The task is to find the biaxial strain in its plane at which the band gap of ZrHfSe2S2 (single layer) reaches 1.17 eV, within 0.03 eV, using HSE03 calculations in VASP. All calculations start from structures previously relaxed with PBEsol. Runs are possible at -2, -1, 0, +1 and +2 % only, so the answer has to be one of these settings.

The first run, at -2 %, gives 0.88 eV. Starting at the edge of the range produced a result that was too low. The search therefore continues on the one remaining side with -1 %, for which the calculation gives 1.04 eV.

A straight line through the last two runs reaches the target at about -0.2 %. The nearest available setting is 0 %, which gives 1.18 eV. This is within the tolerance, and the search ends after three runs.